Reaching a target shortest interatomic distance in SiC (P6_3mc) by varying the pressure

The aim is to find the pressure at which the shortest interatomic distance of SiC (P6_3mc) reaches 1.877 Å, within 0.001 Å. Calculations with PBE in the unnamed plane-wave code are used to answer this. Runs can be performed at -2, -1, 0, 1.8, 3, 4.2, 7, 9, 15, 18, 30, 45, 50, 60, 75 and 100 GPa, and at no settings in between.

At 0 GPa, the first calculation gives a value of 1.893 Å. At this point the result is too high. It is known that pressure usually brings the atoms closer together. This points the search toward 3 GPa, where the value is 1.885 Å. From the last two runs, a linear estimate puts the target at about 6.0 GPa. The closest setting available is 7 GPa, and there the result is 1.874 Å. The runs at 3 GPa and 7 GPa lie on either side of the target, so 4.2 GPa is calculated next. This gives 1.881 Å. Both neighbouring settings, 4.2 GPa and 7 GPa, miss the tolerance, although the target of 1.877 Å lies between their results. The search therefore reports 7 GPa as the closest, with 1.874 Å. Interpolating linearly between the two results gives an estimate of about 5.8 GPa.